Among 11 crystals of space group Fm-3m, one with an elastic constant C44 of 112.1 GPa ± 3.0 GPa is sought. Each candidate is calculated in turn, using MACE-MPA-0 in MACE. The mean nearest-neighbour distance of each candidate is known from earlier calculations:

```
candidate,mean nearest-neighbour distance (Å)
Sr2TiGeO6,2.0904
Sr2MgOsO6,2.1258
Mg7Ta,3.0989
Sr2TiPbO6,2.1690
Sr2TiSnO6,2.1484
Ba2CaWO6,2.2048
MnCd2SiO6,1.9718
K2ZrRuO6,2.1481
FeRu7,2.6887
NaCd3,3.1174
Ba2ZrPbO6,2.3034
```

The choice relies on earlier results for crystals of space group Fm-3m: where the mean nearest-neighbour distance is larger, the elastic constant C44 is mostly lower.

First candidate: Sr2TiPbO6. Its elastic constant C44 is 59.5 GPa. Below target. MnCd2SiO6, whose mean nearest-neighbour distance is smaller at 1.9718 Å, gives 112.2 GPa. This is the crystal that was sought. The search ends.